Screening of crystals that contain gallium for a chosen value of the volume per atom

Which of 10 crystals that contain gallium reaches a volume per atom of 22.744 Å³ within 0.600 Å³? I address this with PET-OMAD-S calculations in UPET, one candidate after another. For guidance, the table below gives the known mean atomic mass of each candidate.

\begin{tabular}{lrr}
\hline
candidate & structure & mean atomic mass (u) \\
\hline
NbGaC2 & P6\_3mc & 46.66 \\
GaIn5As2P4 & P1 & 76.46 \\
GaInSbAs & Pm & 95.31 \\
GaB5P6 & Cm & 25.80 \\
AlGa3SbAs3 & Pmm2 & 72.83 \\
GaAu & Pnma & 133.35 \\
GaInAg2Te4 & Fmm2 & 113.84 \\
Al3Ga3Sb2P4 & Cm & 54.79 \\
GaN & WC type & 41.87 \\
Ga3NO3 & P6\_3/m & 38.74 \\
\hline
\end{tabular}

I guide the selection by a trend seen in earlier results for crystals that contain gallium: a higher mean atomic mass mostly comes with a larger volume per atom.

The first candidate is GaN, for which I obtain 9.940 Å³. The value lies below the target, so I select GaInAg2Te4, with a higher mean atomic mass of 113.84 u. I find 31.576 Å³. The last two results, joined by a straight line, place the target at a mean atomic mass of roughly 84.46 u. I take GaIn5As2P4, whose mean atomic mass of 76.46 u is closest, and obtain 25.331 Å³. A straight line through the last two results puts the target at a mean atomic mass of about 60.98 u. Of the remaining candidates, Al3Ga3Sb2P4 (54.79 u) comes closest and gives 22.706 Å³. I therefore take this crystal as the one I was looking for, since its result meets the target within the tolerance. In total I made four runs.